For YHF (half-Heusler), the lattice parameter a depends on the pressure. Using optB86b-vdW in VASP, we search for the pressure that gives 5.207 Å, within 0.009 Å. Consider only 0, 4, 8 and 12 GPa, since runs at any other setting are not possible here.

The run at 0 GPa returns 5.382 Å.
The value so far is too high. Since pressure usually shortens the lattice parameters, the next setting is 8 GPa. It gives 5.255 Å.
Drawing a straight line through the last two results puts the target near 11.0 GPa. The closest setting available is 12 GPa. It gives 5.204 Å.
Since this agrees with the target 5.207 Å within the tolerance, the search stops here.